## Maximum zone-centre phonon frequency without LO shift among crystals with the Heusler structure that contain germanium

Which of 8 crystals with the Heusler structure that contain germanium has a maximum zone-centre phonon frequency without LO shift of 154 cm⁻¹, within 5 cm⁻¹? The maximum zone-centre phonon frequency without LO shift is calculated for one candidate at a time, with SevenNet-l3i5 in SevenNet. The table below gives the mean nearest-neighbour distance for each candidate. The values come from earlier calculations.

```
candidate  mean nearest-neighbour distance (Å)
CdAg2Ge                                 2.9364
Co2PtGe                                 2.5532
ZnAg2Ge                                 2.8466
Co2ReGe                                 2.5369
Ru2SiGe                                 2.5861
Ni2RuGe                                 2.5450
CuPd2Ge                                 2.6516
Co2PdGe                                 2.5497
```

The rule for crystals with the Heusler structure that contain germanium is simple. A larger mean nearest-neighbour distance mostly comes with a lower maximum zone-centre phonon frequency without LO shift. So mean nearest-neighbour distance guides the search. The first candidate is CdAg2Ge. Its maximum zone-centre phonon frequency without LO shift comes out as 123 cm⁻¹. This is too low, so we need a smaller mean nearest-neighbour distance. ZnAg2Ge has 2.8466 Å. Its result is 120 cm⁻¹. This is further from the target, not closer. So the mean nearest-neighbour distance is not the only factor. We go on with the search after ZnAg2Ge. As that fell short of the target, CuPd2Ge followed, a crystal with a smaller mean nearest-neighbour distance (2.6516 Å), and it gave 154 cm⁻¹. This crystal fits. The search stops here.